Using MACE-MPA-0 in MACE, we determine at which biaxial strain in the (001) plane the volume per atom of BaCaF4 (P4/mmm) comes to 17.3 Å³, within 0.1 Å³. The runs were limited to 0, +1, +2 and +3 %, and any answer has to be chosen from among these settings.

We begin at +1 %, where the calculation gives 17.6 Å³. Because stretching a crystal usually gives it more volume, a result that is too high tells us which side to search on. The next run uses 0 % and gives 17.3 Å³. The value is within the tolerance, which completes the search after two runs.